This study searches for the biaxial strain in the (100) plane that brings the in-plane stress of NiCu4 (C2/m) to 2.2 GPa, to within 0.3 GPa, using LDA calculations in VASP. Only the settings -1, -0.5, +0.5 and +1 % were available for the runs.

The search begins at −0.5 %, with a result of −1.6 GPa. At this point the result is too low. It is known that more stretching needs more tensile stress. This points the search toward +0.5 %, where the value is 1.4 GPa.

A straight line through the last two runs reaches the target at about +0.77 %. The nearest available setting is +1 %, which gives 2.8 GPa. Both neighbouring settings, +0.5 % and +1 %, miss the tolerance, although the target of 2.2 GPa lies between their results. The search therefore reports +1 % as the closest, with 2.8 GPa. Interpolating linearly between the two results gives an estimate of about +0.79 %.